Here we want to know what biaxial strain in the (0001) plane brings the volume per atom of BN (P6_3/mmc) to 8.23 Å³, within a tolerance of 0.04 Å³. Each step is a calculation with vdW-DF-cx using SIESTA 5.4.2. Before you choose, check which settings are available. The calculations exist only for -2.4, -1.2, 0, +1.2 and +2.4 %.

Our first try is at 0 %, and it gives 8.65 Å³.

So far the value is too high. Since stretching a crystal usually gives it more volume, the next setting should lie on the side this points to, so we try -2.4 %. It gives 8.24 Å³. That is within the tolerance of the target, so the search is finished.